# Adjusting the biaxial strain in the (10-10) plane to obtain the required density in CdTe (wurtzite)

The aim is to find the biaxial strain in the (10-10) plane at which the density of CdTe (wurtzite) reaches 5.420 g/cm³, to within 0.008 g/cm³. This is answered with SevenNet-l3i5 calculations in SevenNet. Runs may be carried out at 0, +1, +2 and +3 %, and at no other settings.

Starting at +2 % yields 5.375 g/cm³. It is known that stretching a crystal usually lowers its density. With the present value too low, the search therefore moves to 0 %, which returns 5.474 g/cm³.

Fitting a straight line to the last two results puts the target at roughly +1.1 %. The closest setting that can be used is +1 %, and it gives 5.425 g/cm³. That lies within tolerance of the target of 5.420 g/cm³, and the search stops after three runs.